Setting the volume per atom of CuCSN (P6_3mc): a search over strain along [1-100] under uniaxial stress

The question is which strain along [1-100] under uniaxial stress brings the volume per atom of CuCSN (P6_3mc) to 17.46 Å³, within 0.01 Å³. Calculations with PET-OMat-S in UPET 0.3.1 answer it. The available settings are limited to -2.4, -1.6, -0.8 and 0 %.

The search begins at 0 %, with a result of 17.52 Å³. The last result was too high. Given that stretching a crystal usually gives it more volume, -0.8 % is chosen next. It yields 17.46 Å³. The target was 17.46 Å³. This result is within tolerance, and the search stops here.